For BaTiO3 (R3m), the biaxial strain in the (0001) plane that gives a minimum direct gap of 2.141 eV, within 0.040 eV, is sought with PBEsol calculations in VASP. Available settings for runs: -3, -1.5, 0, +1.5 and +3 %, and none in between.

The first run, at 0 %, gives 2.642 eV.

The value exceeds the target, and the right direction is not yet clear. At +3 %, the result is 2.956 eV.

The last two runs, joined by a straight line, point to about -4.8 %. -3 % is the closest available and gives 2.126 eV.

That is close enough to 2.141 eV, within tolerance, so no further run is made.